Here the aim is to find, among 12 crystals that contain fluorine, one with a band gap of 3.0 eV, within 0.2 eV. The calculations use PBEsol+U in VASP and cover one candidate at a time.

Earlier calculations give the volume per atom for every candidate. They are listed below.

\begin{tabular}{lr}
\hline
candidate & volume per atom (Å³) \\
\hline
CsMgF3 (cubic perovskite) & 14.5 \\
ZnPtF6 (R-3) & 11.9 \\
ZnCd2Br4F2 (I4/mmm) & 29.3 \\
NiPtF6 (R-3) & 11.9 \\
CdCoF4 (Cmmm) & 13.3 \\
ZnCd2Br4F2 (Immm) & 26.8 \\
ZnCoF4 (Cmmm) & 11.2 \\
Cs2MgZnF6 (Fm-3m) & 14.5 \\
ZnCd2Br4F2 (P4/mmm) & 26.8 \\
CaCoF4 (Cmmm) & 13.4 \\
ZnCd2Br4F2 (Pmmm) & 28.2 \\
CoPtF6 (R-3) & 12.3 \\
\hline
\end{tabular}

Earlier results for crystals that contain fluorine show that those with a larger volume per atom mostly have a smaller band gap. This guides the choice.

The search begins with CoPtF6, which gives 2.1 eV. The result is too low. The next candidate is ZnCoF4, with a smaller volume per atom of 11.2 Å³. It gives 3.0 eV. That matches the target. No further crystal needs to be checked.